### On the strain along [0001] under uniaxial stress at which Hf4TiC2N3 (R3m) attains a prescribed mean nearest-neighbour distance

At what strain along [0001] under uniaxial stress does the mean nearest-neighbour distance of Hf4TiC2N3 (R3m) come to 2.2423 Å, within a tolerance of 0.0005 Å? This is settled by calculations at the r2SCAN level in the unnamed plane-wave code. Calculations are, however, available only at -1.5, -0.75, 0, +0.75 and +1.5 %, so the answer must be drawn from these settings alone.

The calculation at -1.5 % returns 2.2352 Å. -0.75 % is the setting taken next. The reasoning is straightforward: the value is at present too low, and stretching a crystal usually moves its atoms apart. At -0.75 % the calculation gives 2.2373 Å. A straight line through the last two runs reaches the target at about +1.04 %. The nearest available setting is +0.75 %, which gives 2.2422 Å. The result lies within the tolerance, so no further runs are needed.

All the runs discussed in this section are collected below, in order of execution.

```json
[
  {"strain (%)": -1.5, "mean nearest-neighbour distance (Å)": 2.2352},
  {"strain (%)": -0.75, "mean nearest-neighbour distance (Å)": 2.2373},
  {"strain (%)": 0.75, "mean nearest-neighbour distance (Å)": 2.2422}
]
```